We look for the share of Na replaced by Li at which the Young's modulus of Na2CrO4 (Cmcm) reaches 57 GPa within 1 GPa, and answer this with PET-OMAD-S calculations in UPET 0.3.1. Calculations are possible at 25, 50, 75 and 100 % and at no intermediate or further settings.

Our first run uses 25 % and returns 43 GPa.

A first result below the target at the outermost setting leaves only one direction open. The search therefore turns to 75 % and finds 57 GPa. The value falls within the tolerance, and the search concludes here.